### Steering the mean nearest-neighbour distance of BaZr2PbO6 (P4/mmm) with the strain along [100] under uniaxial stress

The goal is to find the strain along [100] under uniaxial stress at which the mean nearest-neighbour distance of BaZr2PbO6 (P4/mmm) comes to 2.2443 Å, give or take 0.0008 Å. The tool for this is PBEsol, run in VASP. The calculations could be run only at -2, -1, 0, +1 and +2 %.

A first run at 0 % returns 2.2499 Å. A known effect guides the next step: stretching a crystal usually moves its atoms apart. The value so far is too high. So the search moves to -2 %. That run gives 2.2351 Å. A straight line through the last two runs reaches the target at about -0.8 %. The nearest available setting is -1 %, which gives 2.2444 Å. The value falls within the tolerance. With three runs, the search is complete.